Adjustment of biaxial strain in the (001) plane to set the mean nearest-neighbour distance of Li2CN2 (I4/mmm)

At which biaxial strain in the (001) plane does the mean nearest-neighbour distance of Li2CN2 (I4/mmm) come to 1.5734 Å, within 0.0010 Å? Runs with PET-MAD-S 1.6 in UPET were made to find out. Runs were possible only at the following settings: -3, -1.5, 0, +1.5 and +3 %.

At 0 %, the first run gave 1.5605 Å. With the value so far too low, the search moved to the side indicated by the physics, because stretching a crystal usually moves its atoms apart. The run at +3 % gave 1.5737 Å. This was within the tolerance, and the search ended after two runs. Interpolation between the runs put the exact value of 1.5734 Å at about +2.93 %.